Among 14 crystals of four elements, the one with a mean nearest-neighbour distance of 2.1623 Å, within 0.0400 Å, is sought. The mean nearest-neighbour distance is calculated for one candidate at a time, with PBEsol in the unnamed plane-wave code. The mean atomic mass is already known for each candidate. It is listed below.

```
candidate	mean atomic mass (u)
ScHf3Ti4Si8 (Pm)	62.29
Cu2B2Te3S (C2)	70.45
CrAg6GeS8 (Pm)	64.27
HfAlCN (R3m)	57.87
Zn2AlCuS4 (I-42m)	43.69
MgZr2As3Cl (P4/mmm)	66.71
LiWBiO6 (Imma)	55.08
AlGa2In3N6 (P31m)	49.58
KSi2BO6 (P2_12_12_1)	20.21
ZrPdSi2Ge2 (C2)	66.51
InBiC3N6 (R3c)	40.35
Sr2ZrTiO6 (I4/m)	41.03
Cs4AgAu3O4 (Fmm2)	107.87
Ga6Sb3AsP2 (Pmm2)	76.71
```

Earlier results are available for crystals of four elements. They show that those with a higher mean atomic mass mostly have a larger mean nearest-neighbour distance, and the candidates are chosen accordingly.

The first candidate is Cs4AgAu3O4. Its mean nearest-neighbour distance comes out as 2.3269 Å.

Too high a value is found. Next comes Ga6Sb3AsP2, whose mean atomic mass is lower, at 76.71 u. The result is 2.4932 Å.

For Ga6Sb3AsP2, the value moved the wrong way. The mean atomic mass is therefore not the only factor. The search goes on. A lower mean atomic mass is called for, as the last value was too high. For HfAlCN, with a mean atomic mass of 57.87 u, the calculation gives 2.1698 Å.

This is the crystal that was looked for, and the search ends.